Which biaxial strain in the (001) plane brings the band gap of GaAgTeSe (Cc) to a set value?

The task is to find the biaxial strain in the (001) plane at which GaAgTeSe (Cc) has a band gap of 0.28 eV, within 0.01 eV. Calculations with PBEsol in VASP provide the answer. Only the settings -2.4, -1.2, 0, +1.2 and +2.4 % are available for runs.

The search begins at 0 %, which gives 0.22 eV.

Too low, and with only one point you cannot tell the direction. The next run, at +2.4 %, gives 0.18 eV.

A straight line through the last two runs reaches the target at about −3.6 %. The nearest available setting is −2.4 %, which gives 0.28 eV.

The value is within the tolerance, and the search ends after three runs.